Matching a set density within a group of crystals that contain tellurium

Which of 11 crystals that contain tellurium has a density of 4.91 g/cm³, within 0.20 g/cm³? The density is calculated for one candidate at a time, with PBEsol in GPAW 26.7.0. The mean atomic mass of each candidate is already known. It is listed below.

```
candidate       structure  mean atomic mass (u)
KVTe2                 R3m                 86.31
SiGeSn2Te8          P-42m                113.24
NaMgCuTe2           P-4m2                 73.21
Sc2GeTe4            I-4m2                 96.13
Bi4TeSe             P-3m1                173.75
MgHg2Te2S            P3m1                118.79
Ge2Sb2Te3Se2           Cm                103.28
Ge2BiSbTe2Se3          Cm                107.57
GaCuTeS        I2_12_12_1                 73.23
LuTe            NiAs type                151.28
Ga2Cu2TeS3             C2                 61.29
```

Earlier results for crystals that contain tellurium suggest a rule. A higher mean atomic mass mostly comes with a higher density. Candidates were chosen with this in mind.

1. First, Sc2GeTe4 is tried. It gives a density of 5.74 g/cm³.
2. This lies above the target. A lower mean atomic mass is needed. GaCuTeS has 73.23 u and gives 5.41 g/cm³.
3. The result is above the target. So the next candidate has a lower mean atomic mass: Ga2Cu2TeS3, at 61.29 u. It gives 4.98 g/cm³.

The crystal meets the condition. The search took three runs.